This section determines the biaxial strain in the (001) plane at which Ta5NbSb2 (P-4m2) attains a volume per atom of 18.142 Å³, within 0.050 Å³, using PBE calculations carried out in CP2K. Calculations are available at -2, -1, 0, +1 and +2 % and at no other settings.

The search opens with a run at 0 %, which gives 18.633 Å³. So far the result is too high. It is known that stretching a crystal usually gives it more volume, and this points the search toward -1 %. The value there is 18.373 Å³. The linear estimate from the last two runs is about -1.9 %, and the nearest available setting, -2 %, yields 18.121 Å³. Here the result agrees with the target of 18.142 Å³ to within the tolerance, and the search closes after three runs.